The search runs over 9 crystals of space group I4mm. The target density is 6.7 g/cm³, within 0.2 g/cm³. One candidate at a time gets a PBEsol calculation in Quantum ESPRESSO.

Each candidate comes with a known mean atomic mass. The table shows these values.

| candidate | mean atomic mass (u) |
|---|---|
| Cu2AgAuSn2 | 112 |
| ScIrSi3 | 64 |
| Ca3HfGeO7 | 40 |
| Ca3HfTiO7 | 38 |
| Ba3HfGeO7 | 65 |
| TaNbVC3 | 60 |
| Sr3HfGeO7 | 52 |
| VAlMo | 58 |
| Hf2CrCN2 | 75 |

Among crystals of space group I4mm, earlier results link the two properties. A higher mean atomic mass mostly comes with a higher density. That guides the next choice. Take Ba3HfGeO7 first. It gives 7.3 g/cm³. Above target. We go to TaNbVC3, with its lower mean atomic mass of 60 u, and get 9.6 g/cm³. That is a step back. TaNbVC3 moved away from the target, against the trend. So the mean atomic mass alone does not decide it. Since the value exceeds the target, the next candidate is Ca3HfTiO7, whose mean atomic mass is lower at 38 u. Its result is 4.9 g/cm³. We fell short. So we pick VAlMo, which has a higher mean atomic mass of 58 u. The result is 6.7 g/cm³. That is close enough to the target. This crystal is the one, and it took four runs to find.